The question addressed here is what thickness of a film with (100) faces gives K2PtH4 (I4/mmm) an electron affinity of 2.42 eV, allowing a deviation of 0.02 eV. It is answered by calculations with PBEsol in GPAW. Results can be obtained at 5.7, 8.5, 11.4 and 14.2 Å, but not at intermediate or further settings.

Starting at 8.5 Å, the calculation returns 2.36 eV.
As the value falls short of the target and the direction is not yet known, the next run is placed at 11.4 Å. It gives 2.42 eV.
The run at 11.4 Å, giving 2.42 eV, lies within the tolerance, which ends the search after two runs.